We sought the pressure at which VC (rock salt) had a Fermi velocity of 4.83 ×10⁵ m/s, within 0.01 ×10⁵ m/s, and answered the question with PBEsol in FLEUR. No settings other than 0, 3, 6 and 12 GPa could be used for the runs.

The first run, at 6 GPa, gave 4.88 ×10⁵ m/s. As the result lay above the target and the direction was not yet known, a second run was made at 12 GPa. This gave 4.97 ×10⁵ m/s. By a linear estimate through the last two points, the target lay at about 2.7 GPa. At 3 GPa, the nearest setting that could be used, the result was 4.83 ×10⁵ m/s. Since the value was within the tolerance, the search concluded, having required three runs in all.